## The density of crystals with the cubic Laves structure: locating a target value

The question to be answered is which of 10 crystals with the cubic Laves structure has a density of 5.5 g/cm³, within 0.2 g/cm³. The density is calculated for one candidate at a time with r2SCAN in VASP.

The mean atomic mass of each candidate is already known and is listed below.

| candidate | mean atomic mass (u) |
|---|---|
| In2Ru | 110 |
| GdNi2 | 92 |
| Sr2Y | 88 |
| SnH2 | 40 |
| WS2 | 83 |
| In2B | 80 |
| ScBi2 | 154 |
| NbP2 | 52 |
| Al2Tl | 86 |
| Au2Bi | 201 |

Among crystals with the cubic Laves structure, a higher mean atomic mass has mostly been found to go with a higher density. The choice of candidates is guided accordingly.

A first calculation is made for NbP2, giving 5.9 g/cm³. The value lies above the target. A candidate with a lower mean atomic mass is therefore needed, and SnH2, with 40 u, is calculated, giving 5.6 g/cm³. The search is concluded here, as this crystal gives the required value.